At what biaxial strain in the (0001) plane does the minimum optical phonon frequency of SiO2 (P3_221) reach 104 cm⁻¹ within 1 cm⁻¹? Runs with non-SCC DFTB in DFTB+ settle this. Calculations are available only at -2, -1, 0, +1 and +2 %, so the answer must be chosen from these settings.

The first run, at -1 %, gives 116 cm⁻¹.

This is too high, and one run does not show which way to go, so a second run follows at +1 %. It gives 104 cm⁻¹.

This agrees with the target of 104 cm⁻¹ within the tolerance, so the search ends after two runs.